We ask which of 10 crystals that contain chlorine has a mean nearest-neighbour distance of 2.93 Å, within 0.02 Å. We compute the mean nearest-neighbour distance for one candidate at a time with PET-OMat-S in UPET 0.3.1. The following table gives the known mean atomic mass for all candidates.

\begin{tabular}{lr}
\hline
candidate & mean atomic mass (u) \\
\hline
RbTlCl3 (Fm-3m) & 79.2 \\
CsK2GaCl6 (Fm-3m) & 49.4 \\
Cs2SnI5Cl (I4mm) & 117.2 \\
Sr2SbCl (P3m1) & 83.1 \\
Na3YCl6 (P2\_1/c) & 37.1 \\
CsK3Li2La2Cl12 (P-4m2) & 48.4 \\
Na2AsH2Cl (Pm) & 26.4 \\
Cs2YInBrCl5 (I4mm) & 72.7 \\
Rb2MoCl6 (Fm-3m) & 53.3 \\
Rb3ScCl6 (Fm-3m) & 51.4 \\
\hline
\end{tabular}

Earlier results for crystals that contain chlorine show that a higher mean atomic mass mostly goes with a larger mean nearest-neighbour distance. This trend guides the choice of candidates. The search begins with CsK2GaCl6. Its mean nearest-neighbour distance is 2.79 Å. This falls short of the target. The next candidate has a higher mean atomic mass. We choose Cs2YInBrCl5, with 72.7 u, which yields 2.93 Å. It matches 2.93 Å within the tolerance. The search ends after two runs.